Solution sheet: biaxial strain in the (100) plane and the minimum direct gap of Cd2SnO4 (Pbam)

We look for the biaxial strain in the (100) plane that brings the minimum direct gap of Cd2SnO4 (Pbam) to 1.11 eV. A deviation of 0.01 eV is allowed. The method is r2SCAN, in the unnamed code. The choice of setting is limited to -2.4, -1.2, 0, +1.2 and +2.4 %.

We begin at 0 % and get 1.15 eV. This is too high. One run does not show which way to go. So a second run is made at +1.2 %. It gives 1.11 eV. This meets the target 1.11 eV. No further runs are needed.